Selection from films that contain cadmium by electron affinity

Among 8 films that contain cadmium, the aim is an electron affinity of 3.87 eV (tolerance 0.05 eV). Candidates are calculated one by one using PBE+D3(BJ) in GPAW. Before the calculations, each crystal structure was relaxed with PBEsol.

Below, each candidate is given with its band gap from prior calculations.

| candidate | crystal structure | film | band gap (eV) |
|---|---|---|---|
| ZnCdSeS(11-20) | R3m | 8.0 Å | 1.855 |
| CdSnBiSb(11-20) | R3m | 4.7 Å | 0.620 |
| Na2CdSnS4(001) | I-42m | 6.6 Å | 0.693 |
| MgZn2CdS4(11-20) | P3m1 | 5.9 Å | 2.590 |
| MgCdTeS(11-20) | P3m1 | 8.6 Å | 1.952 |
| CdTe(10-10) | wurtzite | 15.9 Å | 1.183 |
| BeCdSeS(11-20) | R3m | 3.9 Å | 2.996 |
| Cd4Se3S(10-10) | – | 15 Å, S at the surface | 1.178 |

For films that contain cadmium, a smaller electron affinity has mostly been found together with a larger band gap, and the selection relies on this. For Na2CdSnS4(001), the first candidate, the electron affinity comes out as 5.76 eV. To lower the result, the search moves to a larger band gap with MgZn2CdS4(11-20) (2.590 eV), which gives 3.54 eV. Since the value lies below the target, we choose MgCdTeS(11-20), a crystal with a smaller band gap (1.952 eV). It returns 3.88 eV. The search concludes with this crystal, which matches the target.